Target: a minimum direct gap of 3.620 eV, within 0.100 eV, among 13 crystals that contain arsenic. Candidates are calculated sequentially with PW91 in SIESTA. Structural relaxation was carried out separately, using PBE, before the properties were calculated. Below, the candidates are listed together with their mean atomic mass, which is known beforehand.

```
candidate     structure  mean atomic mass (u)
Ga4As3P             R3m                  66.8
TiTl2As2S6          P-3                  72.6
BaCaYAsO6         F-43m                  43.7
BaCaLuAsO6        F-43m                  52.3
AlGa2As3           Imm2                  65.2
Al3Ga2Sb3As2         Cm                  73.6
Ga5As2P3            R3m                  59.1
AlGa3AsP3          Amm2                  50.5
TaAsO5             Pnma                  48.0
BaCaLaAsO6        F-43m                  48.7
AlAsO4           P3_121                  27.7
Zn2As2O7           C2/m                  35.7
Al2BAs3            P3m1                  48.3
```

For crystals that contain arsenic, earlier calculations indicate that a smaller minimum direct gap mostly accompanies a higher mean atomic mass. The candidates are ranked accordingly.

For the first candidate, TaAsO5, the result is 2.914 eV. Since the value is too low, BaCaYAsO6 is tried next because of its lower mean atomic mass of 43.7 u. Its result is 3.262 eV. A straight line through the last two results puts the target at a mean atomic mass of about 39.3 u. Of the remaining candidates, Zn2As2O7 comes closest (35.7 u), and it gives 2.092 eV. Against the rule of thumb, Zn2As2O7 takes the value further from the target. Clearly the mean atomic mass is not all that matters, and the search goes on. As the value falls short of the target, a crystal with a lower mean atomic mass is chosen next. This is AlAsO4, at 27.7 u, and the result is 3.646 eV. With this result inside the tolerance, the crystal sought has been found.